Runs with PBEsol in the unnamed code determine the biaxial strain in the (001) plane at which NaLiCu2Se2 (Immm) has a strain normal to the plane of 1.575 %, within 0.200 %. Only the settings -2, -1, +1 and +2 % are available for this search.

The first run, at +1 %, gives -0.939 %. The current value is too low. It is known that a crystal that is stretched in a plane usually gets thinner across it. This points the search to -1 %, and the run there gives 0.975 %. A linear estimate from the last two runs puts the target near -1.6 %. The run at -2 %, the closest setting available, gives 1.938 %. Between the neighbouring settings -2 % and -1 % the result passes 1.575 %, yet neither setting reaches the tolerance. The search reports -2 % as the closest, with 1.938 %, and estimates from a straight line that the target lies at about -1.6 %.

The runs above are summarized in the next table, in the order in which they took place.

```
strain (%)	normal strain (%)
1	-0.939
-1	0.975
-2	1.938
```